Question: at what pressure does the volume per atom of AlCu2Au (Heusler) reach 13.47 Å³, within 0.05 Å³? I answered this with EAM calculations in LAMMPS 22 Jul 2025. There are no runs outside 0, 2.5, 5 and 7.5 GPa, so intermediate settings cannot be checked.

A first run at 0 GPa yields 14.24 Å³. The last value is too high, and pressure lowers the volume per atom. The next setting is therefore 2.5 GPa, with a result of 13.87 Å³.

A straight line through the last two runs hits the target at about 5.2 GPa. The nearest available setting is 5 GPa, which gives 13.50 Å³. That is close enough to 13.47 Å³ to be within the tolerance, so no further runs are needed.